At which strain along [001] under uniaxial stress does the mean nearest-neighbour distance of In7Pd3 (Im-3m) come to 2.8213 Å, within 0.0001 Å? This is found out here by a series of calculations with MACE-MPA-0, carried out in MACE. Runs are restricted to a fixed set of settings, namely -1.2, 0, +1.2 and +2.4 %.

At 0 %, the first run gives 2.8210 Å.

A value that is too low has been obtained. As stretching a crystal usually moves its atoms apart, the next run is made at +1.2 %. This run yields 2.8213 Å.

The difference from the target, 2.8213 Å, is now within the tolerance, so the search can be ended.